Shear strain between [1-100] and [11-20] as a control parameter for the mean nearest-neighbour distance of Cr2AlC (P6_3/mmc)

The question addressed here is the shear strain between [1-100] and [11-20] needed for the mean nearest-neighbour distance of Cr2AlC (P6_3/mmc) to reach 2.129 Å within 0.001 Å. It is answered by MACE-MPA-0 calculations run in MACE. Calculations are available only at 0, +1.12, +2.25 and +3.38 %.

The first run, at 0 %, gives 2.136 Å. A value that is too high at the extreme setting of the range leaves only one direction open. The search continued with +1.12 % and obtained 2.133 Å.

A linear estimate from the last two runs places the target near +2.6 %. The closest setting that can be used is +2.25 %, and it yields 2.129 Å. This meets the target 2.129 Å within the tolerance, and no further run is needed.